# Finding a wanted Young's modulus among crystals that contain hafnium

The question is which of 9 crystals that contain hafnium has a Young's modulus of 243.43 GPa, within 6.00 GPa. I calculated the Young's modulus for one candidate at a time, with PET-OMAD-S in UPET 0.3.1.

From earlier calculations we have the mean nearest-neighbour distance for each candidate:

<table>
<tr><th>candidate</th><th>mean nearest-neighbour distance (Å)</th></tr>
<tr><td>Hf2Ti2CN (P2)</td><td>2.127</td></tr>
<tr><td>HfAlC2 (P4/mmm)</td><td>2.218</td></tr>
<tr><td>HfNiSi (Pnma)</td><td>2.448</td></tr>
<tr><td>Sr2ZrHfN4 (C2/m)</td><td>2.336</td></tr>
<tr><td>Hf4ZnAl4Ga2Ag (P-1)</td><td>2.725</td></tr>
<tr><td>Zr2HfN3 (Cm)</td><td>2.250</td></tr>
<tr><td>HfSnSe4 (I-4)</td><td>2.521</td></tr>
<tr><td>HfPt3Si4 (Pm)</td><td>2.477</td></tr>
<tr><td>HfPtRuSi2 (I-4m2)</td><td>2.462</td></tr>
</table>

Earlier results tell us something about crystals that contain hafnium. When the mean nearest-neighbour distance is larger, the Young's modulus is mostly lower. I relied on that.

The search began with Zr2HfN3. That gives 361.34 GPa. The result is above the target. I moved to a crystal with a larger mean nearest-neighbour distance, HfPtRuSi2 with 2.462 Å. It comes out at 241.30 GPa. That settles it, after two runs in total.